## Determination of the biaxial strain in the (0001) plane at which Ba2SO (R-3m) attains a specified band gap

A value of the biaxial strain in the (0001) plane is sought for which Ba2SO (R-3m) has a band gap of 3.108 eV, within 0.010 eV. The band gap is calculated with HSE06@PBE using GPAW. The calculations were performed on structures previously relaxed at the PBEsol level. Only the settings -1, 0, +1 and +2 % can be used for runs.

At 0 %, a value of 3.035 eV is obtained.

Too low a value is obtained, and with one run alone the direction cannot be judged. A second run at +1 % gives 3.104 eV.

Agreement with the target within the tolerance is reached, and the search is closed, two runs having been made.